Searching among crystals of space group Imm2 that contain oxygen for a crystal with a chosen formation energy

The aim is to find which of 13 crystals of space group Imm2 that contain oxygen has a formation energy of -1.945 eV/atom, within 0.060 eV/atom, calculating one candidate at a time with PBEsol in VASP 6.6.1.

From earlier calculations, volume per atom is already known for each candidate:

| candidate | volume per atom (Å³) |
|---|---|
| HfTaSnO6 | 10.707 |
| Zn4CuO5 | 11.736 |
| SiGeSn2O8 | 10.430 |
| AlBi3O6 | 14.306 |
| RbInPdO3 | 14.161 |
| ZrHfSiGeO8 | 10.599 |
| ScAl2InO6 | 9.744 |
| Nb2VSnO8 | 11.512 |
| Sr2RuS2O2 | 17.758 |
| ZnSiO3 | 8.768 |
| HfTaSiO6 | 9.617 |
| Rb2Al2As2O7 | 17.924 |
| BaHfAl2O6 | 10.797 |

In earlier results for crystals of space group Imm2 that contain oxygen, volume per atom and formation energy mostly rise together: a larger volume per atom goes with a higher formation energy. This guides the choice. The search begins with ZnSiO3, which gives -2.203 eV/atom. Since the result is too low, ScAl2InO6 is chosen next for its larger volume per atom of 9.744 Å³, and it gives -2.820 eV/atom. Contrary to the rule of thumb, the value for ScAl2InO6 lies further off, so volume per atom does not settle everything. The search goes on from here. Since the result is too low, RbInPdO3 is chosen next for its larger volume per atom of 14.161 Å³, and it gives -0.894 eV/atom. Joining the last two results by a straight line gives a volume per atom of about 11.751 Å³. Zn4CuO5, with 11.736 Å³, is nearest among those left and yields -1.244 eV/atom. Too high. Next is SiGeSn2O8, whose volume per atom of 10.430 Å³ is smaller, with a result of -1.952 eV/atom. Here the result is within the tolerance around the target -1.945 eV/atom, so this is the crystal sought.